**Candidates with a given surface energy from films with (11-20) faces**

The target is a surface energy of 0.49 J/m², with a tolerance of 0.10 J/m², among 15 films with (11-20) faces. Each candidate is calculated in turn with PBE in Quantum ESPRESSO 7.5.

The table below lists the mean nearest-neighbour distance of each candidate, taken from earlier calculations.

| candidate | crystal structure | film | mean nearest-neighbour distance (Å) |
|---|---|---|---|
| TiNbCN(11-20) | R3m | 4.6 Å | 2.0893 |
| CdPbTeSe(11-20) | R3m | 8.7 Å | 2.7020 |
| NaTiO2(11-20) | R-3m | 7.5 Å | 2.0556 |
| InCuAgPd(11-20) | P3m1 | 9.1 Å | 2.6015 |
| Mg2ZnCdO4(11-20) | P3m1 | 8.4 Å | 1.9767 |
| Ga2BiSb(11-20) | R3m | 8.9 Å | 2.7097 |
| MgZnO2(11-20) | R3m | 6.5 Å | 1.9215 |
| ScZnInO4(11-20) | R3m | 5.2 Å | 1.9789 |
| ScVC2(11-20) | R-3m | 4.6 Å | 2.0534 |
| Al2SbP(11-20) | R3m | 16.6 Å | 2.4502 |
| Cd4Te3Se(11-20) | R3m | 11.5 Å | 2.7621 |
| CaGa2P2(11-20) | P6_3/mmc | 7.7 Å | 2.4328 |
| Zr4CN3(11-20) | R-3m | 6.5 Å | 2.1694 |
| In5As3P2(11-20) | R3m | 6.5 Å | 2.6054 |
| Zr2CS(11-20) | P6_3/mmc | 6.8 Å | 2.3231 |

Guided by earlier results for films with (11-20) faces, the search assumes that a larger mean nearest-neighbour distance mostly means a lower surface energy.

First in line is Zr4CN3(11-20), with a surface energy of 2.76 J/m².

Since the value is above the target, a candidate with a larger mean nearest-neighbour distance is chosen: Ga2BiSb(11-20), at 2.7097 Å. Its result is 0.36 J/m².

By a linear estimate from the last two results, the target corresponds to a mean nearest-neighbour distance of about 2.6804 Å. Among those left, CdPbTeSe(11-20) is nearest with 2.7020 Å. It gives 0.14 J/m².

This does not fit the rule of thumb: the result for CdPbTeSe(11-20) is further from the target, showing that mean nearest-neighbour distance alone does not settle it. The search continues. With the result too low, InCuAgPd(11-20) follows, having a smaller mean nearest-neighbour distance of 2.6015 Å. It gives 0.64 J/m².

Drawing a straight line through the last two points, the target lies near a mean nearest-neighbour distance of 2.6317 Å. The closest candidate left is In5As3P2(11-20), at 2.6054 Å, with a result of 0.52 J/m².

This crystal is the one that was looked for, found after five runs.